Screening crystals that contain aluminium for a specified minimum direct gap

Which of 9 crystals that contain aluminium has a minimum direct gap of 0.7 eV, within 0.1 eV? The minimum direct gap is calculated with PBE in VASP, one candidate at a time.

For each candidate, the mean nearest-neighbour distance from earlier calculations is:

```
candidate,mean nearest-neighbour distance (Å)
Sc2AlInN4 (I-4m2),2.145
ZrAl2PbO6 (Imm2),1.985
LaY2AlO6 (Cm),2.071
Al3SbP2 (Cc),2.431
Al7InP4N4 (Cm),2.054
Al2Ga5As5P2 (R3m),2.441
AlAuO3 (C2/c),1.945
Al2In3BP6 (Cm),2.298
Al2Ga3InAs6 (Cm),2.494
```

Among crystals that contain aluminium, those with a larger mean nearest-neighbour distance have mostly had a smaller minimum direct gap in earlier results, and the search uses this.

The search starts with LaY2AlO6, which gives 2.9 eV. Too high. Next is a crystal with a larger mean nearest-neighbour distance: Al2Ga5As5P2, at 2.441 Å. It gives 0.7 eV. That is close enough to the target, and this crystal is the one looked for.